**Selecting from crystals that contain nitrogen by band gap**

The question was which of 10 crystals that contain nitrogen had a band gap of 2.5 eV, within 0.1 eV. The band gap was calculated for one candidate at a time with revPBE in GPAW. Before these calculations, the structures had been relaxed using PBEsol. The search made use of the mean atomic mass, known for every candidate, as listed in the following table.

| candidate | mean atomic mass (u) |
|---|---|
| Ga4InN5 (R-3m) | 46.4 |
| Ti2SiGeN4O2 (P1) | 28.4 |
| YAlGaN3 (Cc) | 37.9 |
| HfSi4GeN8 (Pm) | 34.0 |
| HfRuMoN3 (I4mm) | 69.6 |
| TiMoN2 (P4/mmm) | 43.0 |
| AlBSbN (Pmm2) | 43.4 |
| ZrVCN (P3m1) | 42.0 |
| Ge2SnN4 (Pm) | 45.7 |
| ZrHf2TiN4 (P2/m) | 69.0 |

For crystals that contain nitrogen, a higher mean atomic mass had mostly coincided with a smaller band gap in earlier results, so candidates were selected with this in mind. The calculation for Ga4InN5, the first candidate, gave 0.6 eV. This was too low, so a crystal with a lower mean atomic mass was tried next: Ti2SiGeN4O2, with a mean atomic mass of 28.4 u. It gave 2.6 eV. It was thus the crystal the search had aimed at, and no further candidates were examined.